This search looks for the strain along [0001] under uniaxial stress at which the mean nearest-neighbour distance of Co7W3Mo3 (R3m) comes to 2.494 Å, within 0.001 Å, using PET-OMat-S in UPET. For this question, the workflow performs runs at 0, +1, +2 and +3 % and at no intermediate setting.

At 0 %, the first calculation yields 2.486 Å.

Because stretching a crystal usually moves its atoms apart, a result that is too low points to +1 % as the next setting. That run gives 2.494 Å.

The result matches the target of 2.494 Å within the tolerance, and the search stops after two runs.